# Search for a target density among crystals of space group Fm-3m that contain oxygen

This search aims to identify, among 10 crystals of space group Fm-3m that contain oxygen, one whose density equals 7.60 g/cm³ within 0.09 g/cm³. The density of each candidate is computed individually with r2SCAN in the unnamed code. The mean atomic mass is already known for each candidate and is listed in the following table.

```
candidate	mean atomic mass (u)
SrTa2PbO6	75.3
La2AlFeO6	45.7
CsLiTa2O6	59.8
Sr2FeBiO6	53.6
Sr2CrMoO6	41.9
SrMgTi2O6	30.4
Ba2CoMoO6	52.6
LiOsSn2O6	53.1
LiInW2O6	58.5
Zr3PbO4F6	47.1
```

Earlier results for crystals of space group Fm-3m that contain oxygen show that those with a higher mean atomic mass mostly have a higher density. This guides the choice of candidates. The first crystal taken up is LiOsSn2O6, and its density is found to be 7.42 g/cm³. To bring the result up, a candidate with a higher mean atomic mass is needed. The next calculation is for Sr2FeBiO6, with a mean atomic mass of 53.6 u, and gives 6.68 g/cm³. The result for Sr2FeBiO6 moved away from the target, contrary to the rule of thumb, which shows that the mean atomic mass is not the only factor. The search continues. To bring the result up, a candidate with a higher mean atomic mass is needed. The next calculation is for CsLiTa2O6, with a mean atomic mass of 59.8 u, and gives 7.59 g/cm³. The crystal thus meets the target of 7.60 g/cm³, and the search concludes.